Calculations with HSE06@PBE in GPAW 26.7.0 are used to identify which of 14 crystals that contain silicon has a minimum direct gap of 4.4 eV, within 0.2 eV. The candidates are treated one at a time. All values refer to crystal structures that had been relaxed with r2SCAN in an earlier step. Prior to the search, the mean atomic mass of each candidate is known. These values are given below.

```
candidate          mean atomic mass (u)
ZrSi2GeO8 (C2)                    29.00
ZrSi3O8 (Cmmm)                    25.29
ZnAu2SiS4 (I-42m)                 76.96
Mg4SiSnO8 (F-43m)                 26.57
Si11Ge (C2)                       31.80
Zn3SiGe2N6 (C2/m)                 37.79
Hf2SiGeO8 (Imm2)                  48.81
MgCdSiGeO6 (R3)                   33.34
SiGeSn2O8 (Imm2)                  38.84
Si3GeO8 (P-4)                     23.74
ZrSi2N4 (P2_1/m)                  29.06
Si5Ge (P-3m1)                     35.51
Si2GeSnO8 (P3m1)                  31.29
Rb3SiH7 (P4/mbm)                  26.50
```

Within crystals that contain silicon, earlier results show a smaller minimum direct gap mostly accompanying a higher mean atomic mass, which guides the selection.

The first crystal calculated is ZrSi2GeO8, with the result 6.5 eV.

As the value exceeds the target, the next candidate is chosen with a higher mean atomic mass. This is Hf2SiGeO8 (48.81 u), which yields 4.3 eV.

Having reached the target after two runs, the search ends with this crystal.